### A target band gap among crystals that contain zinc

Using PBE in the unnamed code, the band gap is calculated candidate by candidate until one of the 12 crystals that contain zinc comes within 0.050 eV of 0.415 eV. The following table lists the known mean atomic mass of each candidate.

<table>
<tr><th>candidate</th><th>mean atomic mass (u)</th></tr>
<tr><td>MgZnSn4O10 (Amm2)</td><td>45.3</td></tr>
<tr><td>ZnPb3Se3S (R3m)</td><td>119.5</td></tr>
<tr><td>ZnSiP2 (I-42d)</td><td>38.9</td></tr>
<tr><td>InGaZnO4 (R3m)</td><td>44.8</td></tr>
<tr><td>MgZn5Al3GaO12 (Cm)</td><td>31.5</td></tr>
<tr><td>Zn3Cd4HgSe8 (Cm)</td><td>92.4</td></tr>
<tr><td>Mg2ZnSi3N6 (P31m)</td><td>23.5</td></tr>
<tr><td>MgZn2Ge3O6 (P3m1)</td><td>39.1</td></tr>
<tr><td>ZnCdSnO4 (Pmma)</td><td>51.5</td></tr>
<tr><td>Zn5TeSe4 (I-4m2)</td><td>77.0</td></tr>
<tr><td>Mg4ZnO5 (I4/m)</td><td>24.3</td></tr>
<tr><td>Zn6Be4Te6SeS3 (Pm)</td><td>68.5</td></tr>
</table>

Among crystals that contain zinc, a higher mean atomic mass has mostly gone with a smaller band gap in earlier results, and the search uses this as a guide.

For Zn6Be4Te6SeS3, the first candidate, the result is 0.534 eV. With the result too high, Zn5TeSe4 follows, having a higher mean atomic mass of 77.0 u. It gives 0.911 eV. The result for Zn5TeSe4 moved away from the target, against the rule of thumb, so mean atomic mass is not all that counts. The search goes on. Since the value is above the target, a candidate with a higher mean atomic mass is chosen: Zn3Cd4HgSe8, at 92.4 u. Its result is 0.429 eV. That makes it the crystal sought, and the search stops after three runs.